We determine at what biaxial strain in the (0001) plane the density of HfTi3WC5 (R3m) comes to 8.966 g/cm³ within a tolerance of 0.009 g/cm³. The calculations are carried out with PET-OMat-S in UPET 0.3.1. The setup permits computations at -1.5, -1, -0.5 and 0 %, and no further settings are included in the series.

At -1 %, the starting point of the search, the result is 8.901 g/cm³.

As the current result is too low and stretching a crystal usually lowers its density, the search continues on the side this indicates, with -1.5 %. That run gives 8.961 g/cm³.

This lies within the tolerance around the target of 8.966 g/cm³, so the search ends here after two runs.